This section identifies which of 10 crystals of the NiAs type reaches a mean nearest-neighbour distance of 2.2027 Å to within 0.0200 Å. Each candidate is calculated in turn with SevenNet-l3i5 in SevenNet.

For each candidate, the mean atomic mass is available in advance, as listed below.

| candidate | mean atomic mass (u) |
|---|---|
| FeSi | 42 |
| MgTe | 76 |
| CuSn | 91 |
| TiSe | 63 |
| MoC | 54 |
| NiSb | 90 |
| BaO | 77 |
| CdS | 72 |
| PdSi | 67 |
| NiCu | 61 |

For crystals of the NiAs type, earlier results indicate that the mean nearest-neighbour distance is mostly larger where the mean atomic mass is higher. This trend guides the search.

As the first candidate, CdS has a mean nearest-neighbour distance of 2.7623 Å. Since the result exceeds the target, the next candidate has a lower mean atomic mass. This is MoC (54 u), which gives 2.2023 Å. It is the crystal that was looked for, and the search ends here.